## Matching a required minimum direct gap within crystals that contain fluorine

Among 11 crystals that contain fluorine, the aim is to find one whose minimum direct gap equals 2.740 eV to within 0.100 eV. Candidates are calculated one after another with AM05 in VASP 6.6.1. The structures were taken from an earlier relaxation with PBE.

The table below lists each candidate together with its mean atomic mass, which is known beforehand.

<table>
<tr><th>candidate</th><th>structure</th><th>mean atomic mass (u)</th></tr>
<tr><td>CsAlBrF2</td><td>Imm2</td><td>55.6</td></tr>
<tr><td>Cs3YbF6</td><td>Fm-3m</td><td>68.6</td></tr>
<tr><td>CsTlF3</td><td>Fm-3m</td><td>78.9</td></tr>
<tr><td>Ba2MgF6</td><td>P-3m1</td><td>45.9</td></tr>
<tr><td>LiScF4</td><td>R-3m</td><td>21.3</td></tr>
<tr><td>CsInBrF2</td><td>Imm2</td><td>73.1</td></tr>
<tr><td>SnF2</td><td>P4_12_12</td><td>52.2</td></tr>
<tr><td>CsTlBrF2</td><td>Imm2</td><td>91.0</td></tr>
<tr><td>CaCdF4</td><td>P4/mmm</td><td>38.1</td></tr>
<tr><td>Cs2YAgF6</td><td>Fm-3m</td><td>57.7</td></tr>
<tr><td>Cs3AlF6</td><td>Fm-3m</td><td>54.0</td></tr>
</table>

Among crystals that contain fluorine, a higher mean atomic mass mostly goes with a smaller value of minimum direct gap, according to earlier results. The search makes use of this. The search starts with CsTlBrF2, whose minimum direct gap comes out as 2.471 eV. To raise the value, the next candidate is CsTlF3, with a lower mean atomic mass of 78.9 u. Its result is 2.672 eV. This crystal matches the target 2.740 eV, so the search stops here after two runs.